Finding the share of Sc replaced by In that gives ScN (rock salt) a desired volume per atom

Using the unnamed code with r2SCAN, we looked for the share of Sc replaced by In at which ScN (rock salt) attains a volume per atom of 12.58 Å³, accepting results within 0.06 Å³. Runs are available at 0, 25, 50, 75 and 100 % and at no other settings.

Our first calculation was done at 0 %. It yields 11.38 Å³. Because the first run was already at a limit of the range and came out too low, the remaining choices all fall on one side. 25 % was next in line and produced 11.72 Å³. We are closer now but not there yet, so we went on to 50 % and found 12.05 Å³. A straight line through the last two runs reaches the target at about 90 %. The nearest available setting is 100 %, which gives 12.61 Å³. The result falls within the tolerance, so this setting is the one we keep.